# Finding the pressure that gives Zn3AlInO6 (R3m) a chosen mean nearest-neighbour distance

We want to find the pressure at which Zn3AlInO6 (R3m) has a mean nearest-neighbour distance of 1.9632 Å, give or take 0.0020 Å. To do so, we run calculations with PET-MAD-S 1.6 in UPET 0.3.1. The calculations can only be carried out at a fixed set of settings, namely 0, 3, 6 and 9 GPa.

Starting at 0 GPa, the calculation returns 1.9761 Å.

It is known that pressure usually brings the atoms closer together. Because the result obtained so far is too high, the next run uses 3 GPa, and it yields 1.9629 Å.

This result is within the tolerance, which brings the search to an end.

If we interpolate between the runs, the setting for exactly 1.9632 Å comes out at about 2.93 GPa.